We search 9 crystals of space group Pm for one with a band gap of 0.7 eV to within 0.1 eV. Candidates are calculated one after another using SCAN in VASP. The geometries were taken from a preceding relaxation with PBEsol.

For all candidates, the mean atomic mass is known in advance, as given in the following table.

| candidate | mean atomic mass (u) |
|---|---|
| Hf2SiGeO8 | 48.81 |
| In4Sb2AsP | 101.09 |
| Tl2S3N2O3 | 58.10 |
| Rb2S3N2O3 | 34.31 |
| NbVSb2O10 | 39.10 |
| Ta3Al3N8 | 52.56 |
| Cs2S3N2O3 | 43.80 |
| Ni2PdPtSi2Ge2 | 77.54 |
| K2S3N2O3 | 25.04 |

For crystals of space group Pm, earlier results indicate that the band gap is mostly smaller when the mean atomic mass is higher. The search makes use of this.

The search begins with Hf2SiGeO8. Its band gap is 3.1 eV.

Because this is too high, the search moves to In4Sb2AsP, a crystal with a higher mean atomic mass of 101.09 u. Its result is 0.0 eV.

With the result below the target, we continue with Tl2S3N2O3, whose mean atomic mass is lower at 58.10 u. It gives 0.6 eV.

The search thus ends with this crystal, which meets the target within the tolerance.